**Tuning the volume per atom of Li7NbO6 (R3) by biaxial strain in the (0001) plane**

At which biaxial strain in the (0001) plane does Li7NbO6 (R3) have a volume per atom of 9.62 Å³, to within 0.02 Å³? We address this with PET-OMat-S calculations in UPET. Only the settings -2, -1, 0, +1 and +2 % were available for the runs.

Run one is at 0 %, with a result of 9.49 Å³.

The value obtained so far is too low. Since stretching a crystal usually gives it more volume, the search moves to +2 %. This run gives 9.73 Å³.

Fitting a straight line to the last two runs points to about +1.1 %. We take +1 % as the nearest option. The result is 9.61 Å³.

The result is within the tolerance. No further runs are needed.